**The ionisation energy of films that contain aluminium and the search for a target value**

We searched 10 films that contain aluminium for one with an ionisation energy of 6.8 eV, within 0.1 eV. Each candidate was calculated in turn with PBE in SIESTA.

The candidates and their band gap, taken from earlier calculations, are given below.

| candidate | crystal structure | film | band gap (eV) |
|---|---|---|---|
| AlGa2In2As5(11-20) | R3m | 8.4 Å | 1.2 |
| Al2O3(11-20) | R3m | 9.1 Å | 3.2 |
| Al5GaN6(10-10) | P31m | 9.4 Å | 2.8 |
| AlCuTe2(110) | I-42d | 10.8 Å | 1.0 |
| CaAl2GaAs(11-20) | P3m1 | 4.2 Å | 0.7 |
| Al4Sb2AsP(11-20) | R3m | 8.4 Å | 0.9 |
| AlPO4(001) | P2_1 | 4.5 Å | 5.6 |
| NaAlGe(100) | P4/nmm | 4.2 Å | 0.2 |
| Al3Ga2AsP4(11-20) | R3m | 7.9 Å | 1.3 |
| AlGa3InAs5(010) | Cm | 4.1 Å | 1.8 |

Among films that contain aluminium, a larger band gap mostly goes with a higher ionisation energy, according to earlier results. This trend guided the search. The first candidate is Al5GaN6(10-10). Its ionisation energy is 5.8 eV. The value is too low. The next candidate, Al2O3(11-20), has a larger band gap of 3.2 eV and gives 6.7 eV. The result is within the tolerance, so the search ends with this crystal after two runs.